Density of Ge (P6_3/mmc) as a function of biaxial strain in the (0001) plane

At what biaxial strain in the (0001) plane does the density of Ge (P6_3/mmc) come to 4.911 g/cm³, within 0.010 g/cm³? Calculations with PBE in CP2K answer this. Results are available solely for -0.75, 0, +0.75 and +1.5 %.

The first run, at 0 %, gives 5.030 g/cm³.

The value so far is too high. Since stretching a crystal usually lowers its density, the next run uses +0.75 %, which gives 4.971 g/cm³.

A straight line through the last two runs reaches the target at about +1.51 %, and the nearest available setting, +1.5 %, gives 4.906 g/cm³.

This meets the target within the tolerance and concludes the search.